### Selecting from crystals of space group Cm by their volumes per atom

The target is a volume per atom of 33.5 Å³, with a tolerance of 0.8 Å³, and the candidates are 9 crystals of space group Cm. Their volume per atom is calculated one by one with PET-OMat-S in UPET 0.3.1.

The table below lists the candidates together with their mean atomic mass, which is already known.

| candidate | mean atomic mass (u) |
|---|---|
| Ge6Te5Se | 96 |
| Ge5Te4S | 91 |
| LaY3O6 | 50 |
| Zn3CdHgTe5 | 115 |
| Sn4Se3S5 | 73 |
| MnCdTe2 | 106 |
| GeSnSb2Te5 | 119 |
| Al8Si3C3 | 24 |
| MgVPO6 | 22 |

The choice was guided by a trend seen in earlier results for crystals of space group Cm, namely that a higher mean atomic mass mostly comes with a larger volume per atom.

Starting with Sn4Se3S5, the calculated volume per atom is 25.6 Å³. With the result too low, MnCdTe2 is chosen next for its higher mean atomic mass of 106 u. It gives 34.1 Å³. This crystal is therefore the one that was sought, found after two runs.